The in-plane stress of SiGeO4 (Cmmm) should reach 6.8 GPa, within 0.7 GPa. The biaxial strain in the (001) plane needed for this is found by rigid-ion Morse calculations in LAMMPS 22 Jul 2025. Results can be obtained for -1.5, -0.75, +0.75 and +1.5 %, but not for intermediate or other settings.

At -1.5 %, the first run yields -7.8 GPa. Because more stretching needs more tensile stress, a value that is too low points to the next setting, +0.75 %. It gives 3.4 GPa. A straight line through the last two runs reaches the target at about +1.43 %. The nearest available setting, +1.5 %, gives 6.4 GPa. This satisfies the target within tolerance, and the search ends.